The question is which of 16 films with (11-20) faces has an ionisation energy of 6.360 eV, within 0.060 eV. The ionisation energy is calculated with RPBE in VASP, one candidate at a time. Structural relaxation preceded these calculations and used PBEsol.

The following table collects the band gap of each candidate from earlier calculations.

```
candidate          crystal structure             film  band gap (eV)
AlCuO2(11-20)               P6_3/mmc            7.1 Å            1.6
MgTiAu2Ge2(11-20)                R3m            4.3 Å            0.2
AlGaAsN(11-20)                  P3m1            7.1 Å            0.6
GaBAs2(11-20)                    R3m            7.4 Å            0.6
Al2InAsP2(11-20)                P3m1            6.0 Å            0.5
AlBSbAs(11-20)                   R3m            3.8 Å            1.3
Pb5Te2Se2S(11-20)                R3m            8.8 Å            1.1
ScAlO3(11-20)                    R3c            7.6 Å            3.8
Al2AsP(11-20)                    R3m            3.9 Å            2.1
InN(11-20)                  wurtzite            3.5 Å            1.1
GaBP2(11-20)                    P3m1            7.0 Å            1.0
Ga2SbAs(11-20)                   R3m            8.3 Å            0.8
Zn2SeS(11-20)                    R3m            7.8 Å            2.3
Ge3Sn(11-20)                     R3m  8.3 Å, H-capped            0.8
CuAgBr2(11-20)                   R3m            8.1 Å            1.2
SnPb2Se3(11-20)                P-3m1            8.5 Å            0.8
```

Among films with (11-20) faces, a larger band gap mostly goes with a higher ionisation energy, according to earlier results. The search uses this trend to pick the next candidate.

For MgTiAu2Ge2(11-20), the first candidate, the result is 4.366 eV. The value is too low, which points to a larger band gap. The next candidate, ScAlO3(11-20) at 3.8 eV, gives 6.392 eV. This crystal is the one sought, which ends the search after two runs.